The aim is a lattice parameter c of 15.7754 Å for V2CuAuSe4 (P-6m2), with a tolerance of 0.0060 Å. The required pressure is located by a series of PBE calculations in VASP 6.6.1. The settings considered here are restricted to 0, 5, 10 and 15 GPa.

An initial run is made at 0 GPa and results in 15.8497 Å. It is known that pressure usually shortens the lattice parameters. With the current value too high, the calculation was therefore repeated at 5 GPa, which yielded 15.8241 Å. A linear estimate from the last two runs places the target near 14.5 GPa. The closest setting available is 15 GPa, and it yields 15.7288 Å. A straight line through the last two runs reaches the target at about 10.1 GPa. The nearest available setting, 10 GPa, gives 15.7786 Å. With this value, the target of 15.7754 Å is met within the tolerance, so the search was ended after four runs.